We search 13 crystals that contain potassium for one with a formation energy of -2.77 eV/atom, within 0.10 eV/atom, and calculate the formation energy with MACE-MPA-0 in MACE 0.3.16 for one candidate at a time. The following table collects the mean nearest-neighbour distance of the candidates from earlier calculations.

```
candidate           mean nearest-neighbour distance (Å)
KAs2 (cubic Laves)                               3.1205
K3LiO2 (Pn-3m)                                   2.7020
KHf2BiO6 (Fm-3m)                                 2.2326
K2TaBiO6 (P4/mmm)                                2.2056
KCaZrNbO6 (F-43m)                                2.1969
KBaNbSnO6 (F-43m)                                2.2088
KScTaAlO6 (P4mm)                                 2.0487
KScZr2O6 (I-42m)                                 2.1861
K2NbAuO4 (P-6m2)                                 2.1494
KLaTiO4 (P4/nmm)                                 2.1285
KLaHf2O6 (P4/mmm)                                2.2198
KSb2 (C2/m)                                      3.1176
KScTi2O6 (Fm-3m)                                 2.0912
```

Among crystals that contain potassium, a larger mean nearest-neighbour distance mostly goes with a higher formation energy, according to earlier results. The search uses this to pick candidates.

We start with KScZr2O6, which gives -3.14 eV/atom. The result is too low, so we move to a crystal with a larger mean nearest-neighbour distance: KHf2BiO6, with 2.2326 Å. It gives -2.71 eV/atom. The result identifies this crystal as the one sought, which completes the search.